Selecting a crystal by formation energy from crystals that contain aluminium

This section looks among 13 crystals that contain aluminium for one whose formation energy lies within 0.1000 eV/atom of −0.5232 eV/atom. Each candidate was calculated in turn with PBEsol in VASP 6.6.1.

I list below the volume per atom of the candidates, as known from earlier calculations.

```
candidate   structure  volume per atom (Å³)
Al3BSb2As2       Amm2                 23.24
La2Al3Sn         Pmm2                 25.20
Al6NiPt3         P3m1                 15.32
Sc3Al2InN6       C2/m                 10.59
AlInGe4N2       P-6m2                 16.97
MgHfAl2O6      P4/mmm                  9.44
LaAlPb         I4_1md                 27.19
AlRh3        P6_3/mmc                 13.51
Al4Ga3InN8         Cm                 11.38
AlIn3P4          P3m1                 24.08
AlGa2AsN4          Pm                 11.80
La2YAlO6        Fm-3m                 12.77
AlGa2InSb4         Cm                 30.21
```

Among crystals that contain aluminium, a larger volume per atom has mostly gone with a higher formation energy in earlier results. This guided the choice of candidates.

I began with LaAlPb, which gave −0.4024 eV/atom.

With the result too high, a smaller volume per atom was called for, and La2Al3Sn (25.20 Å³) came next, giving −0.5574 eV/atom.

That places the crystal within the tolerance, and the search among the candidates ended there.